## Crystals that contain aluminium: identification of a crystal with a specified band gap

Calculations with PBE+SOC in SIESTA were performed for one candidate at a time, to identify which of 10 crystals that contain aluminium has a band gap of 2.314 eV within 0.090 eV. Atomic positions and cell parameters were taken from earlier relaxations with PBE. Known values of the mean atomic mass for the candidates are as follows.

| candidate | mean atomic mass (u) |
|---|---|
| Sc2AlGaAs4 (P4/mmm) | 61 |
| Al2Sn (Immm) | 58 |
| AlSbP2 (R3m) | 53 |
| AlCuAg2 (Pmm2) | 77 |
| Al4AsP3 (Amm2) | 34 |
| Al2GaInSb4 (Cm) | 91 |
| AlGa3O6 (Cm) | 33 |
| Al4AsP3 (P-43m) | 34 |
| AlBN2 (P3m1) | 16 |
| Al2GaInN4 (Pm) | 37 |

For crystals that contain aluminium, earlier results indicate that the band gap tends to be smaller when the mean atomic mass is higher. This was used to select the next candidate.

For Al2GaInN4, the first candidate, the calculated band gap is 1.666 eV.

Too low. Moving to a lower mean atomic mass, the next candidate is AlGa3O6 (33 u), which yields 2.336 eV.

This crystal meets the criterion, and the search stops here.